**Target band gap: a search over crystals with the spinel structure that contain sulfur**

Among 10 crystals with the spinel structure that contain sulfur, which reaches a band gap of 1.2 eV to within 0.1 eV? Calculations with VASP at the PBE level, one crystal at a time, decide it. From earlier calculations, the candidates have the following volumes per atom:

```
candidate,volume per atom (Å³)
MgIn2S4,23.04
CaCr2S4,20.97
LiTi2S4,18.73
CaLu2S4,25.95
Mn2ZnS4,16.78
Ti2CuS4,17.96
Cr2CdS4,19.60
CuRh2S4,17.15
CoNi2S4,14.77
ZnCo2S4,15.95
```

The choice is guided by earlier results for crystals with the spinel structure that contain sulfur: where the volume per atom is larger, the band gap is mostly larger. The first candidate is MgIn2S4, with a band gap of 1.8 eV. Too high. Next is CaCr2S4, with the smaller volume per atom of 20.97 Å³, giving 1.3 eV. The result is within tolerance, so this is the crystal sought, and the search ends after two runs.